For YbGePCl (R3m), the biaxial strain in the (0001) plane giving a density of 5.47 g/cm³, within 0.01 g/cm³, was sought. The runs used rev-vdW-DF2 in VASP. Runs were available for -0.8, 0, +0.8 and +1.6 %, and only for these.

At 0 %, the starting point, the result was 5.43 g/cm³.

-0.8 % was run next and gave 5.47 g/cm³. It lay on the side indicated by physics, since stretching a crystal usually lowers its density and the value so far had been too low.

With this the target of 5.47 g/cm³ was met within the tolerance, and the search stopped.